**Finding a target effective electron mass among crystals that contain sodium**

The task: among 11 crystals that contain sodium, find a crystal with an effective electron mass of 0.526 mₑ, within 0.040 mₑ. VASP 6.6.1 with rSCAN calculates one candidate after another.

For each candidate, the band gap is already known from earlier calculations:

| candidate | structure | band gap (eV) |
|---|---|---|
| Na3Sb | P6_3/mmc | 0.88 |
| NaClO3 | P2_1/m | 5.71 |
| NaTlCl3 | Fm-3m | 1.09 |
| Ba2NaBrO6 | Fm-3m | 1.42 |
| NaSr2AsI2 | P-6m2 | 1.27 |
| Na2PdC2 | P-3m1 | 0.99 |
| Na2MgC2O6 | R-3 | 5.20 |
| NaLaTi2O6 | Fm-3m | 2.21 |
| Rb2NaInF6 | Fm-3m | 6.44 |
| NaLaTi2S6 | Amm2 | 0.33 |
| Na2AlGaO4 | C2/m | 4.71 |

Earlier results for crystals that contain sodium show that those with a larger band gap mostly have a larger effective electron mass, and this guides the choice of the next candidate.

1. The search starts with Na2MgC2O6, whose effective electron mass comes out as 1.216 mₑ.
2. The result lies above the target. We therefore turn to Ba2NaBrO6, whose band gap of 1.42 eV is smaller, and obtain 0.521 mₑ.

The crystal thus fulfils the condition, and the search ends after two runs.